Finding the biaxial strain in the (0001) plane that gives Ti (hcp) a chosen c-axis product of resistivity and mean free path

Runs with PBEsol in the unnamed plane-wave code are used to find the biaxial strain in the (0001) plane that brings the c-axis product of resistivity and mean free path of Ti (hcp) to 9.756 ×10⁻¹⁶ Ω m², within 0.090 ×10⁻¹⁶ Ω m². The choice is limited to -1.5, 0, +1.5 and +3 %, since runs are possible only there.

The first run, at +1.5 %, gives 10.429 ×10⁻¹⁶ Ω m². Too high, but a single run gives no direction. A second run at -1.5 % gives 9.501 ×10⁻¹⁶ Ω m². By a straight line through the last two points the target lies at about -0.7 %. The run at 0 %, nearest to it, gives 9.729 ×10⁻¹⁶ Ω m². That lies close enough to the target of 9.756 ×10⁻¹⁶ Ω m², and the search stops here.